Target: a minimum direct gap of 3.11 eV for MgScGaO4 (R3m), within 0.01 eV. I vary the strain along [0001] under uniaxial stress and calculate with PBE, using Quantum ESPRESSO 7.5. Runs are possible at 0, +1.5, +3 and +4.5 % only.

I start at 0 %. It gives 3.19 eV. I started at one end of the available settings and the value was too high. Every remaining setting lies on one side. With +1.5 % the value is 3.11 eV. This result is within the tolerance, so no further runs are needed.